**Finding the biaxial strain in the (0001) plane that gives AlGa3O6 (R3) a chosen in-plane stress**

At which biaxial strain in the (0001) plane does the in-plane stress of AlGa3O6 (R3) reach 5.866 GPa, within 1.000 GPa? Calculations with PBE in VASP 6.6.1 answer this. Calculations are available only at -3, -1.5, +1.5 and +3 %.

At +3 %, the first run gives 12.475 GPa.
+1.5 % comes next and gives 6.546 GPa. It was chosen because the value so far is too high and more stretching needs more tensile stress.
This is within the tolerance, so the search ends after two runs.